# Selecting from crystals of space group C2/m by mean nearest-neighbour distance

Calculations with rev-vdW-DF2 in VASP are used to find which of 11 crystals of space group C2/m has a mean nearest-neighbour distance of 2.566 Å to within 0.020 Å, treating one candidate at a time. The mean atomic mass is already known for each candidate and is listed in the following table.

```
candidate  mean atomic mass (u)
NiH12N6O4                   9.5
NiSbS3                     55.3
ScMnSe3                    67.4
CdSnBr4                    91.8
InCuCl4                    53.4
TeSe2                      95.2
GaSe                       74.3
Bi2TeSeS                  131.3
CdNi2Br6                   78.8
InSe                       96.9
AlSe                       53.0
```

For crystals of space group C2/m, the mean nearest-neighbour distance is mostly larger where the mean atomic mass is higher, according to earlier results. This relation informs the selection.

1. For GaSe, the first candidate, the result is 2.485 Å.
2. This is below the target, so a crystal with a higher mean atomic mass is taken next. The choice is CdNi2Br6, whose mean atomic mass is 78.8 u, and it gives 2.566 Å.

This satisfies the tolerance, so the crystal is the one sought. The search required two runs in total.